# The biaxial strain in the (001) plane at which GaAgHg2Te4 (I-42m) attains a specified mean nearest-neighbour distance

At which biaxial strain in the (001) plane does the mean nearest-neighbour distance of GaAgHg2Te4 (I-42m) reach 2.7092 Å, within 0.0007 Å? This is determined here through r2SCAN calculations in VASP. Results can be obtained at -2.25, -1.5, -0.75 and 0 %. Intermediate or additional settings are not available.

The run at 0 % returns 2.7146 Å. At this stage the result is too high. It is known that stretching a crystal usually moves its atoms apart. The search therefore moves to -0.75 %, where the value is 2.7109 Å. Because the previous step fell short, the search proceeds further, to -1.5 %. The value obtained is 2.7072 Å. The results for the adjacent settings -1.5 % and -0.75 % enclose the target of 2.7092 Å, yet both lie outside the tolerance. The search thus ends without a match. The better of the two is -0.75 %, at 2.7109 Å. Linear interpolation between the results indicates a crossing at about -1.09 %.